The search covers 11 crystals of three elements, looking for an effective electron mass of 0.71 mₑ within 0.02 mₑ. I calculated the effective electron mass for one candidate at a time, with PBEsol in VASP. We already have the minimum direct gap of each candidate from previous calculations. They are:

| candidate | minimum direct gap (eV) |
|---|---|
| ZrSeO (P-4m2) | 0.815 |
| Mg3CdO4 (P-4m2) | 1.701 |
| GaInN2 (I-42d) | 0.420 |
| GeSn3O8 (Pmmm) | 0.714 |
| KBiF6 (P4_2/mcm) | 2.995 |
| K3SbO4 (P-43n) | 2.730 |
| HfGeO3 (cubic perovskite) | 1.833 |
| SrCO3 (R-3c) | 4.828 |
| Al4Sb3As (P-43m) | 0.857 |
| Si2SnO6 (C2) | 3.504 |
| CdSiP2 (P-4m2) | 0.469 |

For crystals of three elements, earlier results suggest a trend: the minimum direct gap and the effective electron mass tend to rise together, so those with a larger minimum direct gap mostly have a larger effective electron mass. This guides which one to pick.

I started with Mg3CdO4, which gives 0.30 mₑ. This is less than the target, which points toward a larger minimum direct gap. Si2SnO6, with 3.504 eV, gives 0.56 mₑ. A linear estimate from the last two runs gives a minimum direct gap of roughly 4.544 eV. The nearest crystal still available is SrCO3 (4.828 eV), with a result of 0.72 mₑ. This crystal is the answer, since its result is within the tolerance of the target.